Matching a wanted elastic constant C44 across crystals that contain gallium

The task is to find, among 11 crystals that contain gallium, a crystal whose elastic constant C44 is 42 GPa within 2 GPa. Each candidate is calculated in turn with r2SCAN, using the unnamed plane-wave code. The formation energy of every candidate is already known from earlier calculations. The table lists these values.

```
candidate    structure  formation energy (eV/atom)
TaGaO4        I4_1/amd                     -2.5737
Ga2CuPSe2        I-4m2                     -0.5482
AlGaIn2O6           R3                     -2.2216
Ga4GeSb2Se       I-42m                     -0.2666
YScGaN3           P3m1                     -1.3552
LuGaO3          P6_3cm                     -2.9966
Ga3CuAs2Se2      P-4m2                     -0.5057
Al3GaO6            R-3                     -2.9123
GaPO4              I-4                     -2.3061
GaInSe3       P6_3/mmc                     -0.5078
ZnGa2SiAs4       I-42m                     -0.3701
```

Among crystals that contain gallium, a higher formation energy mostly goes with a lower elastic constant C44, as earlier results show. The search uses this to pick candidates. First comes AlGaIn2O6, whose elastic constant C44 is 83 GPa. This is too high, so the next candidate has a higher formation energy: Ga2CuPSe2, at -0.5482 eV/atom. It gives 49 GPa. Above the target: the next choice is Ga4GeSb2Se, with a higher formation energy of -0.2666 eV/atom, giving 43 GPa. Its value matches the target of 42 GPa within the tolerance, so this is the crystal we were looking for.